**Finding the biaxial strain in its plane that gives GaIn5Se6 (single layer) a chosen minimum direct gap**

At what biaxial strain in its plane does the minimum direct gap of GaIn5Se6 (single layer) come to 1.589 eV, within 0.030 eV? I answered this with PBEsol calculations in GPAW 26.7.0. Only a fixed set of settings was available for the calculations, namely 0, +1, +2 and +3 %, so the answer has to be one of these.

The first run, at 0 %, gives 1.757 eV. The first run used the setting at one end of the available range, and the value it gave was too high. This meant that only the settings on one side of it were left to try, so the next run used +2 %, which gave 1.407 eV.

A linear estimate based on the last two runs gives about +1.0 %. The nearest available setting is +1 %, and there the result is 1.579 eV. This is close enough to 1.589 eV to meet the tolerance, and so the search ended.